## Target volume per atom of V2Zn2O7 (C2/m) by varying the strain along [100] under uniaxial stress

Question: which strain along [100] under uniaxial stress gives V2Zn2O7 (C2/m) a volume per atom of 12.03 Å³, to within 0.01 Å³? Runs with VASP at the r2SCAN level settle it. Runs are available only at -3.6, -2.4, -1.2 and 0 %.

Starting at 0 %, we obtain 12.12 Å³.

-2.4 % is run next, because the value is too high and stretching a crystal usually gives it more volume. It gives 12.01 Å³.

The results at -2.4 % and 0 % enclose the target. At -1.2 %, between them, we get 12.06 Å³.

The search ends without a match. The target, 12.03 Å³, lies between the results for the neighbouring settings -2.4 % and -1.2 %, yet both miss it by more than the tolerance. -2.4 % comes closest, at 12.01 Å³. Linear interpolation puts the target near -1.9 %.